## Finding the biaxial strain in the (0001) plane that gives GaBN2 (P3m1) a chosen strain normal to the plane

Which biaxial strain in the (0001) plane gives GaBN2 (P3m1) a strain normal to the plane of 0.71 %? A deviation of up to 0.07 % is accepted. The strain normal to the plane is calculated with SCAN in GPAW 26.7.0. Calculations can be done for -2, -1, +1 and +2 % and for no other setting.

The first setting tried is -1 %. It yields 0.36 %. So far the result is too low. We know that a crystal that is stretched in a plane usually gets thinner across it. That points to -2 %, which gives 0.71 %. This is within the tolerance. The search ends.